Finding the strain along [100] under uniaxial stress that gives Si3Sn (P-4m2) a desired mean nearest-neighbour distance

For Si3Sn (P-4m2), the strain along [100] under uniaxial stress is sought at which its mean nearest-neighbour distance comes to 2.4532 Å, within 0.0009 Å, by means of PW91 calculations performed with SIESTA 5.4.2. Calculations are available only at -2.4, -1.6, -0.8 and 0 %, so the answer can be given only in terms of these settings.

At 0 %, the initial run produces 2.4702 Å. It is established that stretching a crystal usually moves its atoms apart. As the value found up to this point is too high, the search continued at -1.6 %, where the calculation gave 2.4586 Å. Drawing a straight line through the two most recent runs places the target at roughly -2.34 %, so the next run is made at the nearest available setting, -2.4 %, and gives 2.4531 Å. No further calculation is required, as this result already lies within the tolerance.